This entry follows a search among 10 crystals that contain chlorine for a density of 5.4 g/cm³, to within 0.2 g/cm³. Each candidate was calculated in turn with vdW-DF-cx in SIESTA. We already know the mean atomic mass for all candidates, as shown below.

| candidate | mean atomic mass (u) |
|---|---|
| Cs2AgAsCl6 (Fm-3m) | 66.13 |
| Rb4ZnHgCl8 (Pm) | 63.67 |
| BiSeCl (P6_3mc) | 107.80 |
| K5ICl4 (R-3m) | 46.42 |
| Mn2PCl (P4mm) | 44.08 |
| KMgCl3 (cubic perovskite) | 33.95 |
| BiTeCl (P6_3mc) | 124.01 |
| Cs2InAgCl6 (Fm-3m) | 70.12 |
| GaInBiCl (P6_3mc) | 107.24 |
| BiSCl (P6_3mc) | 92.16 |

Earlier data on crystals that contain chlorine point the way here. Those with a higher mean atomic mass mostly show a higher density.

Starting with BiSeCl, the calculated density is 6.1 g/cm³. Above the target, so the search turns to a lower mean atomic mass. For BiSCl, with a mean atomic mass of 92.16 u, the result is 5.5 g/cm³. That matches the target of 5.4 g/cm³, and the search ends with this crystal.